Among 14 crystals of space group Amm2 that contain tin, one with a Young's modulus of 118 GPa, within 5 GPa, is sought. Each candidate gets a separate SevenNet-l3i5 calculation in SevenNet. Earlier calculations provide these mean nearest-neighbour distances for the candidates:

| candidate | mean nearest-neighbour distance (Å) |
|---|---|
| KSn2BiO6 | 2.15 |
| Ni4CuAuSn2 | 2.60 |
| Cu4AgAu3Sn4 | 2.71 |
| CaHf2SnO6 | 2.08 |
| NiCu4Au3Sn4 | 2.64 |
| KScSn2O6 | 2.11 |
| TiSnPb2O6 | 2.04 |
| Si3SnC4 | 1.93 |
| Cu5AgSn2 | 2.67 |
| Cu4Au3PdSn4 | 2.69 |
| BaSn2PbO6 | 2.19 |
| Co3Cu3Sn2 | 2.57 |
| V3Mn3Sn2 | 2.48 |
| Cr3Fe3Sn2 | 2.48 |

The choice draws on earlier results for crystals of space group Amm2 that contain tin: there, a larger mean nearest-neighbour distance usually comes with a lower Young's modulus.

The first candidate is Co3Cu3Sn2, with a Young's modulus of 86 GPa. A smaller mean nearest-neighbour distance should raise the result, so V3Mn3Sn2 (2.48 Å) follows and gives 116 GPa. The search ends here. This crystal meets the target of 118 GPa.